Calculations with MS2, run in GPAW, are used to find the thickness of a film with (010) faces that gives CsRbSiI5Br (Imm2) an electron affinity of 4.205 eV within 0.040 eV. The structures used were those relaxed previously with PBEsol, a separate method. The available settings are limited to 4, 7.9, 11.9 and 15.9 Å, and no runs can be made at other values.

A first run is made at 11.9 Å. It gives 4.971 eV.

Since the result lies above the target and the direction is not yet known, a second run is made at 4 Å, giving 4.218 eV.

This value meets the tolerance, and no further runs are needed.